Finding the biaxial strain in the (0001) plane that gives ScGe2SbTe5 (P3m1) the wanted strain normal to the plane

Here's a search for the biaxial strain in the (0001) plane at which ScGe2SbTe5 (P3m1) has a strain normal to the plane of 0.6 % (tolerance 0.1 %). All runs are rev-vdW-DF2, done in VASP. We can only run at -1.5, -0.75, +0.75 and +1.5 %, which means the closest match among those is the best we can report.

First run: -1.5 %, giving 1.2 %. As the value is too high and a crystal that is stretched in a plane usually gets thinner across it, the search shifts to +0.75 %. That run gave -0.6 %.

From the last two runs, a linear estimate gives about -0.75 %. The next run is at -0.75 %, the closest setting available, and it gives 0.6 %. That sits within the tolerance of the target, so no further runs are needed. Total: three runs.